Candidates from crystals that contain tin for a required band gap

Which of 10 crystals that contain tin has a band gap of 0.24 eV, within 0.03 eV? The band gap is calculated with rev-vdW-DF2 in CP2K 2026.2, one candidate at a time. These calculations use geometries relaxed earlier with r2SCAN+D3(BJ).

Known mean atomic mass for all candidates:

| candidate | mean atomic mass (u) |
|---|---|
| Sn2SeS3 (P3m1) | 68.8 |
| HfSn3S8 (P-3m1) | 65.9 |
| Zr2HfSnS8 (Cm) | 61.3 |
| Hf4TiSnS12 (P-1) | 70.3 |
| WSnS4 (P-6m2) | 71.8 |
| Sn4SeS7 (P3m1) | 64.9 |
| Sn4TeSe4S3 (P3m1) | 84.5 |
| ZrHfSn4Se4S8 (Cm) | 73.2 |
| HfSnSe3S (Pm) | 94.4 |
| HfSnTe3S (Pm) | 118.7 |

Guide for the search: among crystals that contain tin, the mean atomic mass and the band gap have mostly moved in opposite directions in earlier results, a higher mean atomic mass going with a smaller band gap.

1. First candidate: WSnS4, band gap 0.00 eV.
2. Going to a lower mean atomic mass because the value is too low: Zr2HfSnS8, mean atomic mass 61.3 u, result 0.63 eV.
3. From a linear estimate the target should lie at a mean atomic mass of about 67.8 u. The nearest candidate still untried is Sn2SeS3, at 68.8 u, which gives 0.68 eV.
4. This went the wrong way. Sn2SeS3 does not follow the rule, so there is more to it than the mean atomic mass. Search continues. Result above target. Next candidate Hf4TiSnS12, whose mean atomic mass of 70.3 u is higher. It gives 0.25 eV.

This is the crystal sought (target 0.24 eV). Search stopped after four runs.